At which strain along [11-20] under uniaxial stress does the volume per atom of GeSb2Te3Se (R3m) come to 31.405 Å³, within 0.010 Å³? To answer this, optB88-vdW calculations are run in CP2K at several settings. No run can be made at settings other than -2.25, -1.5, -0.75 and 0 %.

At -2.25 %, the first calculation gives 31.259 Å³.

So far the value is too low. It is known that stretching a crystal usually gives it more volume, and this points to -1.5 % as the next setting. The run there returns 31.339 Å³.

A linear estimate from the last two results places the target near -0.88 %. The next run is therefore at -0.75 %, the closest setting available, and it gives 31.408 Å³.

This value matches 31.405 Å³ within the tolerance, which ends the search.